This brief looks among 14 films with (010) faces for one with an ionisation energy of 4.666 eV, with a tolerance of 0.090 eV. Runs use LDA in GPAW, one candidate at a time. The geometries come from an earlier relaxation with PBEsol. For each candidate, the band gap is already known from earlier calculations:

| candidate | crystal structure | film | band gap (eV) |
|---|---|---|---|
| CsInSe3(010) | P2_1/c | 11.8 Å | 1.5 |
| ZnBe2CdTe3Se(010) | Cm | 6.2 Å | 1.9 |
| AgBiO2(010) | C2/m | 8.8 Å | 1.1 |
| GaHO2(010) | Pnma | 4.5 Å | 2.7 |
| ZrTiPb2O6(010) | Amm2 | 16.0 Å | 2.3 |
| Ga2HgSe2(010) | C2/m | 5.6 Å | 0.6 |
| Sn2TeS(010) | Cm | 6.4 Å | 0.2 |
| ScAlN2(010) | Pmmn | 8.7 Å | 1.0 |
| Si5Ge(010) | Imm2 | 11.6 Å, H-capped | 0.8 |
| Ga4InAs2P3(010) | Cm | 7.9 Å | 1.0 |
| Ge2N2O(010) | Cmc2_1 | 11.6 Å | 1.9 |
| In2SbAs(010) | Cm | 20.1 Å | 0.3 |
| MgZn2CdTe4(010) | Cm | 8.8 Å | 1.8 |
| MgSnO2(010) | P2_1/m | 7.0 Å | 1.7 |

Earlier results for films with (010) faces show that those with a larger band gap mostly have a higher ionisation energy. I use this to guide the choice. Starting with Ga2HgSe2(010), I obtain 5.261 eV. The result is above the target. Next is Sn2TeS(010), whose band gap is smaller at 0.2 eV. It gives 4.430 eV. Fitting a straight line to the last two results gives a band gap of about 0.3 eV. The nearest candidate left is In2SbAs(010), at 0.3 eV, which gives 4.713 eV. This crystal meets the target, which ends the search after three runs.